**Which of the crystals of space group R3m has the wanted density**

Using SevenNet-l3i5+D3(BJ) in SevenNet, we calculate the density of 12 crystals of space group R3m one by one until we find a density of 5.4 g/cm³ within 0.1 g/cm³.

For each candidate we already have the mean atomic mass, which is shown here.

| candidate | mean atomic mass (u) |
|---|---|
| Cd2AsI | 106.66 |
| HfSeS | 96.51 |
| ScAgSe2 | 77.69 |
| AlGa6As4N3 | 56.22 |
| GaAlP2 | 39.66 |
| MgHgTeSe | 107.87 |
| AlAsO3 | 29.98 |
| ScBiO3 | 60.39 |
| In2AsP | 83.88 |
| BaPbSO | 98.15 |
| MgHg4O5 | 90.67 |
| As2Te2O | 84.21 |

Previous results for crystals of space group R3m indicate that the density is mostly higher when the mean atomic mass is higher. That helps us choose among the candidates. Starting with GaAlP2, we find a density of 3.3 g/cm³. With the value too low, the next choice is ScAgSe2, which has a higher mean atomic mass of 77.69 u and gives 5.6 g/cm³. The value exceeds the target, so ScBiO3, with a lower mean atomic mass of 60.39 u, comes next and gives 6.8 g/cm³. The value for ScBiO3 departs from the target, contrary to the guide. The mean atomic mass is evidently not the only thing that matters, so we keep searching. We need a lower value and therefore a lower mean atomic mass. The next candidate, AlGa6As4N3 (56.22 u), yields 5.3 g/cm³. So this is the crystal we were looking for.